The aim is to find, among 13 crystals that contain aluminium, one with a band gap of 0.60 eV, give or take 0.10 eV. Candidates are calculated one by one with G0W0@LDA in ABINIT. Structure relaxation was done separately, with PBEsol, ahead of the calculations reported here.

Each candidate's mean atomic mass is already available. Here they are.

```
candidate  structure  mean atomic mass (u)
YAlGaN3         P3m1                 37.94
MgAl2C2        P-3m1                 20.46
Al2InSb3        P3m1                 89.01
Al3Sb2As        P3m1                 66.56
Al2AsP          P3m1                 39.96
Al2GaSb3        P3m1                 81.49
ScAlN2          P3m1                 24.99
AlIn2N3         P3m1                 49.77
InAlSb2         P3m1                 96.33
AlInAs2        P-4m2                 72.91
AlGa2N3         P3m1                 34.74
Al3SbP2         P3m1                 44.11
Al2GaN3         P3m1                 27.62
```

Earlier results for crystals that contain aluminium show that those with a higher mean atomic mass mostly have a smaller band gap, which helps guide the choice.

We start with MgAl2C2. Its band gap comes out at 2.44 eV. Too high, so the next pick has a higher mean atomic mass. That is Al3SbP2, at 44.11 u, and it comes out at 0.67 eV. This crystal meets the target, so the search is done.